**Locating the target maximum gap near the Fermi level in a screen of point defects in crystals that contain tin**

We look for a crystal among 11 point defects in crystals that contain tin with a maximum gap near the Fermi level of 0.87 eV, to within 0.06 eV. Each run covers one candidate, with PBEsol in the unnamed code.

For each candidate, the distance to the site's neighbours from earlier calculations is listed below.

```
candidate	crystal structure	defect	mean distance to neighbours (Å)
Si2SnO6	C2	V-doped, cell of 36 atoms	1.7793
SnS2	Fd-3m	Si-doped, cell of 24 atoms	2.3417
Sn2Pb4Te5Se	P3m1	Au-doped, cell of 36 atoms	3.0189
ZnCdSn2O6	R3	Ta-doped, cell of 40 atoms	2.0091
CdAg2SnSe2S2	Fmm2	25% Zn	2.4131
GeSn3O8	C2/m	Sb-doped, cell of 48 atoms	2.0188
TiSnPb2O6	P4mm	In-doped, cell of 40 atoms	2.1705
Sn2SeS3	–	Zr-doped, sheet, cell of 36 atoms	2.6102
Si2Ge3SnN8	R3m	Sb-doped, cell of 28 atoms	2.1032
SiSn6O8	F-43m	Pb-doped, cell of 30 atoms	2.2268
BeSnAsP	Cc	Al-doped, cell of 32 atoms	2.3958
```

In earlier results for point defects in crystals that contain tin, the maximum gap near the Fermi level is mostly smaller where the distance to the site's neighbours is larger. This is used to pick candidates. Starting with Ta-doped ZnCdSn2O6, we obtain a maximum gap near the Fermi level of 1.38 eV. Above target. The next candidate, In-doped TiSnPb2O6, has a larger distance to the site's neighbours of 2.1705 Å and gives 2.22 eV. Contrary to the rule of thumb, In-doped TiSnPb2O6 moved the result away from the target. Distance to the site's neighbours alone does not decide it, and we go on. Since the value is too high, we pick Zr-doped Sn2SeS3, whose distance to the site's neighbours is larger at 2.6102 Å. The result is 0.64 eV. A straight line through the last two results puts the target at a distance to the site's neighbours of about 2.5462 Å. Of the remaining candidates, CdAg2SnSe2S2 with 25% Zn comes nearest (2.4131 Å) and gives 0.62 eV. The result for CdAg2SnSe2S2 with 25% Zn runs against the rule of thumb, showing that distance to the site's neighbours is not the only factor. We continue. Since the value is too low, we pick Si-doped SnS2, whose distance to the site's neighbours is smaller at 2.3417 Å. The result is 0.84 eV. With the target, 0.87 eV, met, this is the crystal sought. The search ends after five runs.